Volume per atom of SrMn7O12 (Im-3) as a function of biaxial strain in the (001) plane

The aim is to find the biaxial strain in the (001) plane for which SrMn7O12 (Im-3) has a volume per atom of 9.99 Å³, to within 0.02 Å³. Calculations with r2SCAN, carried out in VASP 6.6.1, serve this purpose. Results can be obtained at -3, -2, -1 and 0 %, and at no other settings.

An initial calculation at 0 % yields 10.14 Å³. It is known that stretching a crystal usually gives it more volume. As the value at this stage is too high, the search proceeds to −1 %, which gives 10.03 Å³. Since the previous change was in the right direction but too small, the setting is advanced to −2 %, where the result is 9.93 Å³. The target of 9.99 Å³ is bracketed by the results for −2 % and −1 %, which are neighbours among the available settings, and neither is within the tolerance. The setting −1 % comes nearest, with 10.03 Å³, and a straight-line interpolation suggests that the target corresponds to about −1.4 %.